The question here is which pressure brings the lattice parameter a of Al4GaIn3O12 (R3) to 5.0238 Å, with a tolerance of 0.0060 Å. The runs were done with PBEsol in VASP. Keep in mind that runs can be done only at 0, 5, 10 and 20 GPa.

Starting at 0 GPa, we get 5.0868 Å. Our value is too high. It is known that pressure usually shortens the lattice parameters. Following that, we try 5 GPa and obtain 5.0541 Å.

A straight line through the two latest results hits the target at about 9.6 GPa. The closest setting is 10 GPa, with a result of 5.0251 Å. This result is close enough to 5.0238 Å, so we stop here.